Goal: find the biaxial strain in its plane at which the minimum direct gap of WMoSe4 (single layer) is 1.477 eV, give or take 0.020 eV. The calculations are done with PBE in GPAW. All geometries were relaxed with LDA beforehand. Only a fixed set of settings is available for runs, namely 0, +1.5, +3 and +4.5 %.

Starting at 0 %, we get 1.572 eV. With the first run at one end of the range and its value too high, the remaining choices all lie on one side. Running +3 % gives 1.338 eV. The last two runs, joined by a straight line, point to about +1.2 %. So we take +1.5 %, the closest available setting, which gives 1.472 eV. This is close enough to the target of 1.477 eV, which ends the search after three runs.